The following question is considered: at which pressure is a volume per atom of 24.40 Å³ obtained for Ge7Pb (P3m1), within 0.07 Å³? It is answered by calculations with PBEsol in the unnamed code. The settings open to calculation are restricted to 0, 1, 2, 3 and 4 GPa.

A value of 24.83 Å³ results from the first run, at 0 GPa.
Because the current result is too high and pressure lowers the volume per atom, the search proceeds to 1 GPa. The value found there is 24.43 Å³.
Since this falls within the tolerance, the search is complete, two runs having been made.